The question is which share of Al replaced by Sc brings the volume per atom of Al3B5N8 (Cm) to 7.90 Å³, within 0.09 Å³. It is answered by PBEsol calculations carried out with Quantum ESPRESSO 7.5. Runs are available at 0, 33.3, 66.7 and 100 % and at no intermediate or further settings.

Starting at 0 %, the calculated value is 7.53 Å³. The first run used a setting at one end of the available range, and the result was too low. Only settings on one side are therefore left, and 33.3 % was run next. It gave 7.86 Å³. The result is within the tolerance, which ends the search. In total, two runs were needed.